The aim of this numerical experiment is to find, among 10 crystals that contain boron, one whose maximum zone-centre phonon frequency without LO shift is 772.6 cm⁻¹ within 10.0 cm⁻¹. The maximum zone-centre phonon frequency without LO shift is calculated with PBEsol in VASP 6.6.1, one candidate at a time. The table below gives, for each candidate, the mean nearest-neighbour distance obtained in earlier calculations.

| candidate | structure | mean nearest-neighbour distance (Å) |
|---|---|---|
| ScBN2 | P-4m2 | 1.769 |
| CoB4 | Pnnm | 1.770 |
| NaBH4 | F-43m | 1.440 |
| CrFeB4 | P-6m2 | 1.866 |
| Cr2B | I4/mcm | 2.154 |
| MoB | I4_1/amd | 2.084 |
| NaBBr4 | Cmcm | 2.180 |
| NbGe2B | P3m1 | 2.291 |
| CeIr3B | Pm-3m | 2.286 |
| BSbN2 | P-4m2 | 1.784 |

Earlier results for crystals that contain boron show that those with a larger mean nearest-neighbour distance mostly have a lower maximum zone-centre phonon frequency without LO shift, and this guides the choice of the next candidate.

As the first candidate we take BSbN2. Its maximum zone-centre phonon frequency without LO shift comes out at 802.2 cm⁻¹. Because the last result is too high, we move to CrFeB4, whose mean nearest-neighbour distance of 1.866 Å is larger. The calculation yields 771.9 cm⁻¹. This crystal thus meets the target within the tolerance, which concludes the search after two runs.